## Finding the pressure that gives TiAl3 (I4/mmm) its target maximum zone-centre phonon frequency without LO shift

We want the pressure at which the maximum zone-centre phonon frequency without LO shift of TiAl3 (I4/mmm) comes to 357.1 cm⁻¹, give or take 1.0 cm⁻¹. Calculations with PBEsol in VASP should tell us. We can run the calculations at 0, 1.5, 3 and 6 GPa and at no other settings.

We start at 0 GPa and get 350.2 cm⁻¹. Too low at the very first setting, which was already at the edge of the range. So the search can only continue on one side, and 3 GPa is the next stop. It returns 363.3 cm⁻¹.

A straight line through the last two runs reaches the target at about 1.6 GPa. The nearest available setting is 1.5 GPa, which gives 356.8 cm⁻¹. That result is within the tolerance, which wraps up the search after three runs.

To keep things easy to follow, all runs so far are collected below in the order they were done.

```
pressure (GPa)  max. phonon at Γ, no LO shift (cm⁻¹)
0                                              350.2
3                                              363.3
1.5                                            356.8
```